The aim is to find the biaxial strain in the (0001) plane at which AlGaSbAs (P3m1) has a density of 5.013 g/cm³, to within 0.020 g/cm³. Each run uses LDA in VASP 6.6.1. Only the settings -2, -1, 0, +1 and +2 % can be computed.

The search begins at 0 %, which gives 4.849 g/cm³. The value so far is too low. Since stretching a crystal usually lowers its density, the next setting is -2 %. It gives 5.003 g/cm³. The target was 5.013 g/cm³. This result is within the tolerance, so no further run is needed.